**Picking one of the crystals that contain phosphorus by its effective hole mass**

Among 9 crystals that contain phosphorus, I looked for one with an effective hole mass of 1.1 mₑ to within 0.1 mₑ. The calculations were done with LDA in GPAW 26.7.0, one candidate at a time. I should mention that the geometries were relaxed with PBE+D3(BJ) before these calculations were done.

For reference, these are the band gaps of the candidates, known from earlier calculations:

| candidate | band gap (eV) |
|---|---|
| B2PN (Pmm2) | 0.363 |
| LuNbP2I2 (Pm) | 0.977 |
| GaB3P2N2 (Pmm2) | 0.458 |
| YPbPI2 (P-6m2) | 0.646 |
| B2PN (P-6m2) | 0.334 |
| As4P3Br3 (Cm) | 0.315 |
| SiPCl (Ima2) | 1.305 |
| SnPbP2 (R3m) | 0.348 |
| AlB3P2N2 (Pmm2) | 0.478 |

What helps here is that, for crystals that contain phosphorus, earlier results show a larger band gap mostly going with a larger effective hole mass. I picked candidates on that basis.

The first candidate was As4P3Br3, with an effective hole mass of 0.7 mₑ. Too low, so the search moved to a larger band gap. The next candidate, YPbPI2 with 0.646 eV, gave 0.7 mₑ. Since the result is below the target, I moved to a larger band gap and took LuNbP2I2 (0.977 eV), which gave 0.9 mₑ. The result lies below the target. The next candidate was SiPCl, with a larger band gap of 1.305 eV, and it gave 1.0 mₑ. That matches the target of 1.1 mₑ within the tolerance, so this is the crystal I was looking for. It took four runs to find it.